The band gap of SiC (zinc blende) was to be brought to 1.94 eV, within 0.01 eV, by choice of the biaxial strain in the (001) plane. The runs used G0W0@PBE in VASP. Relaxation of the structures had been done with PBE, ahead of the calculations listed here. Only the settings -3, -2, -1 and 0 % were available for the runs.

The search began at -2 %, which gave 2.04 eV.

The value was too high. With only one run, the direction was unknown, so a second run followed at -1 %, giving 2.14 eV.

A linear estimate from the last two runs put the target at about -3.0 %. The run was made at -3 %, the nearest available, and gave 1.94 eV.

This was close enough to 1.94 eV, and the search was closed after three runs.